### Matching a wanted Young's modulus within crystals that contain aluminium

The aim here is to find, among 9 crystals that contain aluminium, one with a Young's modulus of 29.4 GPa to within 7.0 GPa. Each candidate gets its own SevenNet-0+D3(BJ) calculation in SevenNet 0.13.0, one after the other. For each candidate, the mean nearest-neighbour distance is known from calculations done before. The values are:

| candidate | structure | mean nearest-neighbour distance (Å) |
|---|---|---|
| AlInCu2O4 | P-3m1 | 1.91 |
| Al4TeSeS2 | R3m | 2.43 |
| Al4Se3S | P3m1 | 2.41 |
| Lu2AlGaO6 | R3 | 2.00 |
| ZnAl2Se2S2 | Cmm2 | 2.32 |
| Al2Ga3InN6 | P31m | 1.93 |
| Al2InAs3 | Imm2 | 2.48 |
| Al8As3P5 | Pm | 2.38 |
| AlInCu2O4 | Imm2 | 1.90 |

Among crystals that contain aluminium, a larger mean nearest-neighbour distance has mostly gone with a lower Young's modulus in earlier results, so that is our guide here.

We began with AlInCu2O4 (P-3m1), whose Young's modulus comes out at 102.8 GPa. The result is above the target, so the next pick has a larger mean nearest-neighbour distance. That is ZnAl2Se2S2, with 2.32 Å, and it gives 63.7 GPa. That is too high, so we moved to a crystal with a larger mean nearest-neighbour distance: Al4TeSeS2, at 2.43 Å. It gives 31.1 GPa. That matches the target of 29.4 GPa, so this crystal is our answer and the search is done.